For HgTe (zinc blende), the goal is an electron affinity of 4.468 eV, with a tolerance of 0.040 eV. The setting to vary is the thickness of a film with (110) faces, and each run is a PBEsol calculation in Quantum ESPRESSO. These calculations start from structures that had already been relaxed with PBE. The available runs cover 4.7, 7.1, 9.4 and 11.8 Å and nothing in between.

At 4.7 Å, the first calculation yields 3.890 eV. The search began at one boundary of the settings, where the value proved too low. Moving to the only side left, it tries 9.4 Å and finds 4.444 eV. With 4.444 eV at 9.4 Å, the target is reached, after two runs.